# Minimum direct gap of crystals that contain germanium: selection of a candidate

This section searches 10 crystals that contain germanium for a minimum direct gap of 3.08 eV, with a tolerance of 0.10 eV. The minimum direct gap of each candidate is computed in turn with GPAW 26.7.0 at the rSCAN level. Values of the mean nearest-neighbour distance from earlier calculations are available for the candidates and are summarised below.

| candidate | mean nearest-neighbour distance (Å) |
|---|---|
| Si3Ge (P-4m2) | 2.37 |
| GeTe (R3m) | 2.81 |
| TaIrGe (half-Heusler) | 2.59 |
| GeS2 (I-42d) | 2.23 |
| Si2Ge (P-3m1) | 2.37 |
| SiGe (P-3m1) | 2.40 |
| TiGeO4 (F-43m) | 1.75 |
| Na2GeS3 (Cmc2_1) | 2.39 |
| SiGe5 (P3m1) | 2.43 |
| SiGe (wurtzite) | 2.40 |

Earlier results for crystals that contain germanium show that those with a larger mean nearest-neighbour distance mostly have a smaller minimum direct gap. This was used to guide the choice.

1. For the first candidate, SiGe (wurtzite), the result is 0.76 eV.
2. The value is below the target, and TiGeO4, with a smaller mean nearest-neighbour distance of 1.75 Å, is tried next. It gives 4.93 eV.
3. The result is too high, so a crystal with a larger mean nearest-neighbour distance is chosen next: GeS2, with 2.23 Å. It gives 3.13 eV.

Since the result agrees with 3.08 eV, this crystal is the one that was looked for.